## Biaxial strain in the (010) plane needed to reach a target volume per atom in CrTeC (Pmn2_1)

At which biaxial strain in the (010) plane does the volume per atom of CrTeC (Pmn2_1) reach 15.263 Å³, within 0.030 Å³? This is answered here by calculations with PBE in VASP. The runs were limited to -2, -1, 0, +1 and +2 %, and any answer has to be chosen from among these settings.

A first calculation at 0 % yields 15.409 Å³. Because stretching a crystal usually gives it more volume, a result that is too high tells us which side to search on. The next run uses −2 % and gives 15.134 Å³.

A straight line through the last two runs reaches the target at about −1.1 %. The nearest available setting is −1 %, which gives 15.261 Å³. The value is within the tolerance, which completes the search after three runs.